# Finding the biaxial strain in the (0001) plane that gives YScAlN3 (P3m1) a desired volume per atom

For YScAlN3 (P3m1), the biaxial strain in the (0001) plane is sought at which its volume per atom comes to 11.144 Å³, within 0.030 Å³, by means of PW91 calculations performed with GPAW. Calculations are available only at -3, -2, -1 and 0 %, so the answer can be given only in terms of these settings.

Starting at 0 %, the first run returns 11.490 Å³.

It is established that stretching a crystal usually gives it more volume. As the value found up to this point is too high, the search continued at -2 %, where the calculation gave 11.129 Å³.

With this value inside the tolerance, the search is complete, having taken two runs in total.

If one interpolates between the runs, exactly 11.144 Å³ is expected at about -1.92 %.